The biaxial strain in the (001) plane at which the mean nearest-neighbour distance of ZrO2 (P2_1/c) reaches 2.1001 Å within 0.0050 Å is sought. It is determined by rigid-ion Morse calculations with LAMMPS 22 Jul 2025. Runs are restricted to -3, -1.5, 0, +1.5 and +3 %, and no other settings can be used.

The first run, at 0 %, gives 2.1099 Å. It is known that stretching a crystal usually moves its atoms apart. With the current value too high, -3 % was therefore chosen next, and 2.0680 Å was obtained. As the target is bracketed by -3 % and 0 %, the intermediate setting -1.5 % is taken. It gives 2.0867 Å. The search ends without a match. The results for -1.5 % and 0 %, which are adjacent settings, bracket 2.1001 Å, yet both fall outside the tolerance. 0 % comes closest, at 2.1099 Å. Linear interpolation places the target at roughly -0.6 %.